Which of 8 crystals of space group I-42m has an effective electron mass of 0.68 mₑ within 0.04 mₑ? To answer this, candidates were calculated one after another using LAK as implemented in VASP. All calculations used structures that had been relaxed beforehand with r2SCAN. Each candidate's band gap is already known from earlier calculations, and the values are tabulated as follows.

```
candidate  band gap (eV)
SrAl2SnO6           1.73
KLaZr2O6            4.36
In4GeP2Te           0.67
SrZrAl2O6           3.32
Al2SnPbO6           1.00
ZrAl2PbO6           2.34
LaAl2BiO6           3.28
SrTiAl2O6           1.81
```

The choice of the next candidate draws on earlier results for crystals of space group I-42m, in which a larger band gap was mostly accompanied by a larger effective electron mass. Starting with SrZrAl2O6, the calculated effective electron mass is 1.24 mₑ. Being above the target, this result points to a smaller band gap. ZrAl2PbO6, with 2.34 eV, was therefore calculated next and gives 0.99 mₑ. The last two results, connected by a straight line, point to a band gap of around 1.12 eV. Of those remaining, Al2SnPbO6 lies nearest at 1.00 eV and yields 0.68 mₑ. This is the crystal sought, identified after three runs.